## A search over the share of Te replaced by Se for a target formation energy of Zn3CdTe4 (P-43m)

Using UPET at the PET-OMAD-S level, I search for the share of Te replaced by Se that brings the formation energy of Zn3CdTe4 (P-43m) to -0.521 eV/atom, with a tolerance of 0.010 eV/atom. The settings available to me were 0, 25, 50, 75 and 100 %, and I have no results in between.

A first calculation at 100 % results in -0.635 eV/atom. I began at an extreme of the setting range and obtained a value below the target. That left settings on one side only, and I continued with 75 %, which yielded -0.558 eV/atom. The last step helped but did not go far enough. A run further on, at 50 %, yields -0.492 eV/atom. No setting met the target. The target of -0.521 eV/atom lies between the results for 50 % and 75 %, which are neighbouring settings, but neither result is within the tolerance. The closest is 50 %, with -0.492 eV/atom. A linear interpolation between the two suggests the target would be reached at about 61 %.